# Which of the crystals of four elements has the wanted maximum zone-centre phonon frequency without LO shift

Which of 10 crystals of four elements has a maximum zone-centre phonon frequency without LO shift of 380.88 cm⁻¹, within 20.00 cm⁻¹? The maximum zone-centre phonon frequency without LO shift is calculated with PBE in the unnamed code, one candidate at a time.

For each candidate the mean nearest-neighbour distance is already known from earlier calculations:

| candidate | mean nearest-neighbour distance (Å) |
|---|---|
| Zr2TiSiO8 (Cmmm) | 1.9033 |
| NbAu3Se3S (R3m) | 2.4750 |
| Zn4Te2SeS (Cm) | 2.4792 |
| Cs2GaCuI6 (Fm-3m) | 3.1164 |
| K2CdSiSe4 (I-4) | 2.6238 |
| Cd2PbSe2S (I-4m2) | 2.6900 |
| ZrHf2Pb3O9 (P-3m1) | 2.2318 |
| InBPN (P3m1) | 1.8280 |
| CaZnPI (R3m) | 2.7261 |
| BaCdBiF (P4/nmm) | 2.8783 |

In crystals of four elements, as earlier results show, the maximum zone-centre phonon frequency without LO shift is mostly lower where the mean nearest-neighbour distance is larger. This points to which candidate to take.

1. For the first candidate, InBPN, the calculation gives 902.89 cm⁻¹.
2. Since the value is too high, we choose K2CdSiSe4, whose mean nearest-neighbour distance is larger, at 2.6238 Å. Its result is 392.80 cm⁻¹.

This crystal meets the target of 380.88 cm⁻¹ within the tolerance, so it is the one we wanted.